### Band gap of Ge (P6_3/mmc) as a function of thickness of a hydrogen-capped film with (11-20) faces

Problem: at which thickness of a hydrogen-capped film with (11-20) faces does the band gap of Ge (P6_3/mmc) reach 1.419 eV, within 0.080 eV? Calculations with PBEsol in VASP answer this. The set of settings for which results can be obtained is limited to 4, 6, 8 and 10 Å.

At 10 Å, the first run yields 1.010 eV. The first run used a setting at one end of the range, and its value was too low. Only settings on one side remain, so the next run uses 8 Å. It gives 1.371 eV. This meets the target 1.419 eV within the tolerance. The search ends, having taken two runs.